The question considered here is the biaxial strain in the (001) plane at which Li6BrClO2 (P4/mmm) attains a mean nearest-neighbour distance of 2.101 Å, with a tolerance of 0.002 Å. Calculations with PBEsol, carried out in SIESTA, are used to answer it. Calculations are available only at -2, -1, 0, +1 and +2 %.

A first calculation at 0 % yields 2.108 Å.

Stretching a crystal usually moves its atoms apart, as is known. As the value so far is too high, the search continues with -1 %, which produces 2.102 Å.

This lies within the tolerance, and no further runs are required.